Which value of the pressure gives Na3SbSe4 (I-43m) the required mean nearest-neighbour distance

We want the pressure that brings the mean nearest-neighbour distance of Na3SbSe4 (I-43m) to 2.691 Å, with a tolerance of 0.003 Å. To find it, we run calculations with LDA in SIESTA at several settings. Keep in mind that results can be obtained for 0, 1.5, 3, 4.5 and 6 GPa only, so those are the settings we can check.

Our first try is at 6 GPa, and it comes out at 2.649 Å. The current value is too low, and pressure usually brings the atoms closer together. Both together point to 3 GPa as the next setting. Running it gives 2.675 Å. Drawing a straight line through the last two points, we expect the target near 1.2 GPa. We run the closest setting, 1.5 GPa, and get 2.690 Å. That is close enough to the target of 2.691 Å, and we can stop.